# Picking a crystal from crystals that contain phosphorus by its minimum optical phonon frequency

In this example we had 9 crystals that contain phosphorus and wanted to find one with a minimum optical phonon frequency of 35.6 cm⁻¹, within 8.0 cm⁻¹. We calculated the minimum optical phonon frequency with r2SCAN in the unnamed plane-wave code, one candidate at a time. The volume per atom of each candidate was already known from earlier calculations. We listed these values in the table below.

```json
[
  {"candidate": "Mg2PN3 (Cmc2_1)", "volume per atom (Å³)": 10.8},
  {"candidate": "Ga4SbAs2P (Pmm2)", "volume per atom (Å³)": 23.5},
  {"candidate": "VFeP (half-Heusler)", "volume per atom (Å³)": 12.4},
  {"candidate": "Ga6Sb5P (Pmm2)", "volume per atom (Å³)": 27.2},
  {"candidate": "Al2In2AsP3 (Amm2)", "volume per atom (Å³)": 23.6},
  {"candidate": "In5AsP3N (R3m)", "volume per atom (Å³)": 24.1},
  {"candidate": "LaIrP (I4_1md)", "volume per atom (Å³)": 20.7},
  {"candidate": "Al2Ga4P3N3 (P3m1)", "volume per atom (Å³)": 15.2},
  {"candidate": "Ga3AsP2O12 (C2)", "volume per atom (Å³)": 13.1}
]
```

We used a trend seen in earlier results for crystals that contain phosphorus: those with a larger volume per atom mostly had a lower minimum optical phonon frequency. This guided which candidate we picked. As the first candidate we took Mg2PN3. The result was 241.4 cm⁻¹. The result was above the target. We therefore picked Al2In2AsP3, with a larger volume per atom of 23.6 Å³, and got 57.7 cm⁻¹. The last two results defined a straight line, which met the target at a volume per atom of about 25.1 Å³. We chose In5AsP3N (24.1 Å³) as the closest match and obtained 34.7 cm⁻¹. This crystal met the target of 35.6 cm⁻¹ within the tolerance, so we stopped.